## Crystals of space group P4/mmm: selection by mean nearest-neighbour distance

The aim is to find, among 11 crystals of space group P4/mmm, one with a mean nearest-neighbour distance of 3.00 Å within 0.03 Å. Candidates are calculated one at a time with PET-OMAD-S in UPET. For all candidates the mean atomic mass is known in advance, as listed here.

| candidate | mean atomic mass (u) |
|---|---|
| Cu2AgPt | 107.51 |
| Al2CuRh | 55.10 |
| Ti2Al5Mo | 40.82 |
| Sr2TiSnO6 | 43.78 |
| Ca2TiSnO6 | 34.27 |
| Y2SbP | 82.64 |
| Ca2TeS | 59.95 |
| Ba2TiSnO6 | 53.72 |
| Ba2TaGaO6 | 62.13 |
| LiScPd2 | 66.18 |
| Cs2AgBiBr6 | 106.21 |

Earlier results for crystals of space group P4/mmm show that those with a higher mean atomic mass mostly have a larger mean nearest-neighbour distance. This guides the choice of candidates.

First, Y2SbP is calculated, giving 2.94 Å. The result falls short of the target, so the search turns to a higher mean atomic mass. With Cs2AgBiBr6, whose mean atomic mass is 106.21 u, the value is 2.97 Å. This matches the target of 3.00 Å within the tolerance, so the search is complete.